## Finding the biaxial strain in the plane normal to [001] at which HfN (rock salt) reaches a set energy above the undeformed crystal

Target for HfN (rock salt): an energy above the undeformed crystal of 12 meV/atom, within 2 meV/atom. I vary the biaxial strain in the plane normal to [001] and calculate each setting with r2SCAN in the unnamed plane-wave code. My calculations are restricted to -3, -2.5, -2, -1.5, -1 and -0.5 %, so the answer has to come from those runs.

Starting point: -2.5 %, giving 34 meV/atom. The value so far is too high. Since the energy rises as the crystal is deformed further, I moved to -1 %, which gives 5 meV/atom. With the target between the values at -2.5 % and -1 %, I pick -1.5 % between them. It gives 12 meV/atom. That is inside the tolerance, and I need no further runs.

I list the runs above again in the table, in the order in which they were made.

| strain (%) | energy above the undeformed crystal (meV/atom) |
|---|---|
| -2.5 | 34 |
| -1 | 5 |
| -1.5 | 12 |